This search covers 9 crystals of space group Pm that contain sulfur. The goal is a band gap of 1.892 eV, within 0.100 eV. Candidates are calculated one at a time with r2SCAN in GPAW 26.7.0. Structure relaxation was done separately, with PBEsol.

Each candidate comes with a known mean atomic mass. Here are the values.

```
candidate   mean atomic mass (u)
Ba2SeSO6                    48.2
Cu4BiAs3S4                  68.0
Hg4Se3S                    133.9
GaAgSeS                     72.2
Zn4SeS3                     54.6
Cd2Hg2Se3S                 111.9
GeSnS2                      63.9
Zn4Se3S                     66.3
Ge3SnSe2S2                  69.8
```

We know something about crystals of space group Pm that contain sulfur from earlier results. When their mean atomic mass rises, their band gap mostly falls. So a candidate with a higher mean atomic mass likely has a smaller band gap.

We begin with Cu4BiAs3S4, which gives 0.000 eV.

We are below the target. Next is Ba2SeSO6, with a lower mean atomic mass of 48.2 u. Its result is 4.149 eV.

The last two results give a linear estimate. The target should lie at a mean atomic mass of about 59.0 u. Among those left, Zn4SeS3 is closest at 54.6 u. It yields 2.456 eV.

By a straight line through the last two results, we need a mean atomic mass of about 56.7 u. GeSnS2 has 63.9 u, the nearest value left. Its result is 0.498 eV.

Look at the range of mean atomic mass that the search points to. It runs from 54.6 u to 63.9 u. This range follows from the results so far and from the rule that guided the search. None of the remaining candidates lies in it. Of all crystals tried in the four runs, Zn4SeS3 came nearest, at 2.456 eV. So the search ends without finding the wanted crystal.